The question here is which of 12 crystals of space group P3m1 has an effective hole mass of 1.00 mₑ, within 0.07 mₑ, with the effective hole mass calculated for one candidate at a time at the r2SCAN level in VASP.

The minimum direct gap of each candidate is known from earlier calculations and is listed in the following table.

```
candidate,minimum direct gap (eV)
Y3Al2BN6,2.3
Zr2HfPb3Se9,0.6
Zn3Cd3Te5S,0.9
Mg3Zn2CdTe6,1.6
MgPbSeS,2.0
Zn3Pb3Te5S,1.5
Al2Ga3BN6,3.3
MgCd2Hg3S6,0.6
Zn5HgSe2S4,1.2
Mg3HgTe2S2,1.0
YSc3In4N8,1.3
YAgS2,2.7
```

Earlier results for crystals of space group P3m1 point to a common trend: where the minimum direct gap is larger, the effective hole mass is mostly larger as well. This relation guided the choice of candidates. The first calculation, for Mg3HgTe2S2, returns 0.30 mₑ. The value lies below the target, which points to a candidate whose minimum direct gap is larger. For Mg3Zn2CdTe6, with 1.6 eV, the result is 0.40 mₑ. As the result falls short of the target, the search turns to a crystal with a larger minimum direct gap, namely YAgS2 (2.7 eV), and obtains 1.00 mₑ. This value matches the target of 1.00 mₑ within the tolerance, so this crystal is the one sought.